Question: for which thickness of a film with (110) faces is the ionisation energy of GaSb (zinc blende) equal to 4.92 eV, within 0.01 eV? I settle it with calculations at the HSE06 level in VASP. The structures used here had already been relaxed with r2SCAN. Only the following settings can be computed: 6.5, 8.6, 10.8 and 13 Å.

I start at 13 Å, which gives 4.86 eV. I began with the setting at the end of the range. The value there is too low, so the remaining candidates all lie on one side, and I continue with 10.8 Å, which gives 4.88 eV. The result improved but is not there yet, so I continue in the same direction to 8.6 Å, finding 4.92 eV. That is close enough to the target of 4.92 eV, and I stop.